Which strain along [111] under uniaxial stress brings the mean nearest-neighbour distance of AlAs (zinc blende) to its target value

For AlAs (zinc blende) we set out to find the strain along [111] under uniaxial stress at which its mean nearest-neighbour distance reaches 2.445 Å, within 0.002 Å, by calculation with PBE in VASP. The calculations could only be carried out at -3, -2, -1 and 0 %, so the answer has to be read from these settings.

Our starting point was -2 %, where the calculation gave 2.457 Å. Since stretching a crystal usually moves its atoms apart, and the value found so far was too high, the search shifted to -3 %, where the result was 2.445 Å. Since this is within the tolerance, the search was complete.